Here the candidates are 12 crystals of space group P6_3mc, and the target is a volume per atom of 12.5 Å³ within 0.6 Å³. We compute it with CHGNet 0.3.0 in the chgnet package for one crystal at a time.

The mean atomic mass is already known for every candidate and is listed below.

```json
[
  {"candidate": "SnC", "mean atomic mass (u)": 65.4},
  {"candidate": "HfSiC2", "mean atomic mass (u)": 57.6},
  {"candidate": "Ti3VO8", "mean atomic mass (u)": 26.9},
  {"candidate": "SiSn", "mean atomic mass (u)": 73.4},
  {"candidate": "WSiC2", "mean atomic mass (u)": 59.0},
  {"candidate": "HfC", "mean atomic mass (u)": 95.3},
  {"candidate": "SiC", "mean atomic mass (u)": 20.0},
  {"candidate": "TiC", "mean atomic mass (u)": 29.9},
  {"candidate": "MgS", "mean atomic mass (u)": 28.2},
  {"candidate": "CdS", "mean atomic mass (u)": 72.2},
  {"candidate": "MgZnSe2", "mean atomic mass (u)": 61.9},
  {"candidate": "ZnSe", "mean atomic mass (u)": 72.2}
]
```

Earlier results for crystals of space group P6_3mc show that those with a higher mean atomic mass mostly have a larger volume per atom. We use this to decide which candidate to try next.

We start with SiSn and obtain 27.8 Å³. The value exceeds the target, so SiC, with a lower mean atomic mass of 20.0 u, comes next and gives 10.5 Å³. A linear estimate from the last two points suggests a mean atomic mass near 26.2 u. The closest remaining candidate is Ti3VO8, at 26.9 u, which gives 11.5 Å³. The linear estimate through the last two points is a mean atomic mass of about 33.8 u. We calculate TiC, whose mean atomic mass of 29.9 u is closest, and get 12.0 Å³. That makes it the crystal we set out to find.